Using GPAW with r2SCAN, we calculate the effective electron mass of 12 crystals that contain cadmium one by one until one comes to 0.15 mₑ, within 0.01 mₑ.

For each candidate, the minimum direct gap is known from earlier calculations and is shown below.

```json
[
  {"candidate": "AlCdS2Cl", "structure": "P2/m", "minimum direct gap (eV)": 2.092},
  {"candidate": "CdPbTe2", "structure": "R3m", "minimum direct gap (eV)": 1.663},
  {"candidate": "Cd4Te2SeS", "structure": "P-42m", "minimum direct gap (eV)": 0.911},
  {"candidate": "ZnCd3S4", "structure": "Cm", "minimum direct gap (eV)": 1.724},
  {"candidate": "Cd4HgTe5", "structure": "Imm2", "minimum direct gap (eV)": 0.797},
  {"candidate": "Mg2Cd3Hg3Se8", "structure": "P222", "minimum direct gap (eV)": 0.884},
  {"candidate": "ZnCd5SeS5", "structure": "P2", "minimum direct gap (eV)": 1.507},
  {"candidate": "Zn2CdS3", "structure": "Cmc2_1", "minimum direct gap (eV)": 2.260},
  {"candidate": "CdS", "structure": "zinc blende", "minimum direct gap (eV)": 1.516},
  {"candidate": "ZnCdHgSe3", "structure": "P3m1", "minimum direct gap (eV)": 0.426},
  {"candidate": "MgCdGeSnO6", "structure": "R3", "minimum direct gap (eV)": 2.317},
  {"candidate": "Cd6Te3Se2S", "structure": "P3m1", "minimum direct gap (eV)": 0.539}
]
```

Among crystals that contain cadmium, a larger minimum direct gap has mostly gone with a larger effective electron mass in earlier results, and the search uses this as a guide.

1. The calculation for Mg2Cd3Hg3Se8, the first candidate, yields an effective electron mass of 0.09 mₑ.
2. The value is short of the target, so we pick ZnCd5SeS5, whose minimum direct gap is larger at 1.507 eV. The calculation gives 0.15 mₑ.

The target is met by ZnCd5SeS5, at 0.15 mₑ.